Goal: find, among 11 crystals of space group P2_1/c, a crystal with a band gap of 5.54 eV, within 0.20 eV. We run HSE06@PBE in GPAW on one candidate at a time. The structures themselves were relaxed beforehand with r2SCAN.

Here's the mean atomic mass of each candidate, which we already know:

```
candidate  mean atomic mass (u)
IrAs2                     114.0
SrSnS2                     67.6
LuYAl2O6                   41.4
RbBSe3                     66.6
Ca2ZrSnS6                  48.2
WO3                        58.0
KAuCl4                     63.0
LiBO2                      12.4
SiPb2Se4                  108.3
Ca3WO6                     40.0
Ba2Sb2O5                   66.5
```

In crystals of space group P2_1/c, the trend from earlier results is that the band gap is mostly smaller where the mean atomic mass is higher. We'll let that guide the choice.

The first candidate is Ca2ZrSnS6, which gives 1.58 eV.

This is too low. A crystal with a lower mean atomic mass is next. This is Ca3WO6, with a mean atomic mass of 40.0 u. It gives 5.05 eV.

Too low. Next is LiBO2, whose mean atomic mass is lower at 12.4 u, and it gives 7.48 eV.

Think of it as a window on mean atomic mass, from 12.4 u up to 40.0 u. The results so far, together with the rule behind the search, say the crystal for 5.54 eV belongs in there. No candidate we still have untried is inside the window. Ca3WO6 is the closest, with 5.05 eV.